**Screening crystals that contain antimony for a chosen band gap**

The aim was to find, among 10 crystals that contain antimony, one whose band gap is 1.0 eV to within 0.1 eV. I used HSE06 in the unnamed code and calculated one candidate at a time. The structures used here were relaxed beforehand with PBEsol.

The table below gives the known mean atomic mass of every candidate.

```
candidate       structure  mean atomic mass (u)
AlGa3Sb2As2            Cm                  78.7
SrSnSb                 R3                 109.4
InSb          zinc blende                 118.3
Ni2SbBr             P-6m2                  79.8
FeSbTe             P2_1/c                 101.7
BiSbP2O8               Pm                  43.4
SrGeSb                 R3                  94.0
YPtSb        half-Heusler                 135.2
YSb2BrO4           P4/mmm                  59.5
B4Sb3As              Amm2                  60.4
```

For crystals that contain antimony, earlier results indicate that a higher mean atomic mass mostly goes with a smaller value of band gap, and I chose the candidates with this in mind. The first candidate is SrSnSb, and its band gap comes out as 0.0 eV. Too low, so I looked for a lower mean atomic mass and took Ni2SbBr (79.8 u). The result is 0.0 eV. That is too low, so I turned next to a crystal with a lower mean atomic mass: B4Sb3As, whose mean atomic mass is 60.4 u. It gives 1.2 eV. That is too high, so I turned next to a crystal with a higher mean atomic mass: AlGa3Sb2As2, whose mean atomic mass is 78.7 u. It gives 1.0 eV. So this is the crystal that the search was meant to find, reached after four runs.